At which shear strain between [11-20] and [1-100] does the Poisson's ratio of B2PN (P3m1) come to 0.1760, within 0.0006? Calculations with PBEsol in Quantum ESPRESSO answer the question. The data set contains runs at 0, +1.8, +3.6 and +5.4 % only.

We start at 0 % and obtain 0.1637. A value that is too low at the outermost setting leaves only one direction open. The search therefore tries +3.6 % next and obtains 0.1677. The direction is right but the step is too small. A run further on, at +5.4 %, gives 0.1757. This value falls within the tolerance of the target, so the search ends here after three runs.